Selecting from crystals that contain calcium by density of states near the Fermi level

Goal: a density of states near the Fermi level of 0.20 states/eV per atom (tolerance 0.01 states/eV per atom) among 8 crystals that contain calcium. Method: TPSS in VASP, one candidate per run. Before these calculations, I relaxed all structures with PBE. Known mean atomic mass of the candidates:

| candidate | structure | mean atomic mass (u) |
|---|---|---|
| CaZrSi2Sn2 | Imm2 | 70.82 |
| SrCaFe2O6 | P4/mmm | 33.54 |
| CaOsS3 | cubic perovskite | 65.30 |
| Ba2CaOsO6 | Fm-3m | 60.10 |
| CaSiGe | R3m | 46.93 |
| CaAl2GeC | P3m1 | 35.74 |
| CaSn | Cmcm | 79.39 |
| CaOsS3 | I4/mcm | 65.30 |

I guide the choice by a trend seen in earlier results for crystals that contain calcium: those with a higher mean atomic mass mostly have a higher density of states near the Fermi level. My first calculation was for CaOsS3 (I4/mcm). It gave 0.45 states/eV per atom. Since the value exceeds the target, I took CaSiGe, whose mean atomic mass is lower at 46.93 u. The result was 0.19 states/eV per atom. With this result inside the tolerance, I have found the crystal, after two runs.